The question is which of 9 sheets that contain selenium has an ionisation energy of 4.7 eV, within 0.1 eV. The ionisation energy is calculated for one candidate at a time with optB88-vdW in VASP 6.6.1. The crystal structures were relaxed beforehand with PBE+D3(BJ).

The candidates and their band gaps, as obtained in earlier calculations, are as follows:

```
candidate	form	band gap (eV)
InSe	3 layers	0.733
InBiSe3	2 layers	0.513
Bi2Se3	2 layers	0.498
Ta2GaBiSe8	single layer	0.422
WMoSe4	2 layers	1.126
GeSnSe4	single layer	0.192
ZrHfSe4	single layer	0.413
Sb2Se3	single layer	0.624
WSeS	2 layers	1.061
```

For sheets that contain selenium, earlier results show that the ionisation energy is mostly lower where the band gap is larger, so the search follows that trend.

The first candidate is ZrHfSe4, and its ionisation energy comes out at 5.7 eV.

That is too high, so the next candidate should have a band gap that is larger: WSeS, with 1.061 eV. It gives 4.7 eV.

This crystal fits the requirement, so no further candidates need to be checked.